For PbTiO3 (P4mm), the biaxial strain in the (110) plane giving a density of 8.08 g/cm³, with a tolerance of 0.02 g/cm³, was searched for. The calculations were carried out at the PBEsol level using Quantum ESPRESSO 7.5. No runs can be carried out except at -1.6, -0.8, 0, +0.8 and +1.6 %.

Initially, 0 % was used, and 7.92 g/cm³ was obtained. A value that is too low has been obtained up to this point. Since stretching a crystal usually lowers its density, the setting -0.8 % is selected next, and the result is 8.02 g/cm³.

A linear estimate from the two most recent runs gives about -1.28 %. Since -1.6 % is the nearest available setting, it was used. The result was 8.11 g/cm³. No setting reaches the target within the tolerance. The target of 8.08 g/cm³ lies between the results for the neighbouring settings -1.6 % and -0.8 %, but neither result is close enough. The closest is obtained with -1.6 %, at 8.11 g/cm³. A straight line between the two results reaches the target at about -1.33 %.